The question here is which of 12 crystals of space group C2/m has an effective electron mass of 0.575 mₑ, within 0.030 mₑ, where the effective electron mass is calculated with r2SCAN+rVV10 in VASP one candidate at a time. Structure relaxation was done separately with r2SCAN before the calculations shown here. Earlier calculations already give the band gap of each candidate, as listed in the table below.

| candidate | band gap (eV) |
|---|---|
| La2LuAlO6 | 4.224 |
| TiGe3O8 | 2.221 |
| Mg2TaN3 | 1.520 |
| ScAl2Ag3O6 | 1.963 |
| La2AlBiO6 | 2.725 |
| MgMnO2 | 2.170 |
| YSc6InN8 | 0.778 |
| LuYSi2O7 | 5.239 |
| La2ScAlO6 | 4.460 |
| Sc2AlAg3O6 | 2.252 |
| Y2Si2Se7 | 0.837 |
| La2YAlO6 | 4.413 |

Earlier results for crystals of space group C2/m show that those with a larger band gap mostly have a larger effective electron mass, and this guides which candidate to try next.

Starting with La2YAlO6, the effective electron mass is 1.146 mₑ. The target lies below this value. The next crystal should have a smaller band gap, and MgMnO2, at 2.170 eV, is chosen. Its result is 0.375 mₑ. Fitting a straight line through the two most recent results gives a band gap of about 2.752 eV, and the nearest remaining candidate, La2AlBiO6 at 2.725 eV, yields 1.096 mₑ. From a straight line through the previous two points, the target should correspond to a band gap near 2.324 eV. Sc2AlAg3O6, with 2.252 eV, is the closest candidate left and comes out at 0.559 mₑ. This is the crystal we were looking for, so the search ends here, after four runs.